From 15 crystals of three elements, a crystal is to be identified whose maximum zone-centre phonon frequency without LO shift is 112 cm⁻¹, within 20 cm⁻¹. The maximum zone-centre phonon frequency without LO shift is obtained one candidate at a time from MACE-MPA-0+D3(BJ) calculations in MACE.

Earlier calculations give the following values of bulk modulus for the candidates.

| candidate | structure | bulk modulus (GPa) |
|---|---|---|
| Cd2PbI6 | R3m | 14.6 |
| LiBrO3 | R3m | 23.0 |
| CaZrO3 | R-3 | 121.2 |
| CdPbI4 | P2/m | 13.8 |
| InAgSe2 | P-4m2 | 47.1 |
| Si5PbN8 | R-3m | 246.6 |
| AlIn2Se3 | P1 | 24.1 |
| CaZnO2 | R3m | 96.6 |
| Ga5BN6 | R3 | 176.4 |
| Y2ZrO5 | C2/c | 142.1 |
| Yb2SO | P4/mmm | 107.7 |
| GaCuS2 | R-3m | 81.2 |
| VAlO4 | Cmmm | 207.4 |
| MnReS4 | P-1 | 57.6 |
| Mg2SnTe3 | Immm | 46.0 |

Earlier results for crystals of three elements show that those with a higher bulk modulus mostly have a higher maximum zone-centre phonon frequency without LO shift. This guides the choice of candidates. For LiBrO3, the first candidate, the calculation gives 717 cm⁻¹. The value is too high. Taking CdPbI4 next, whose bulk modulus is 13.8 GPa and thus lower, gives 120 cm⁻¹. The result matches the target of 112 cm⁻¹ within the tolerance, so this crystal is the one looked for, found after two runs.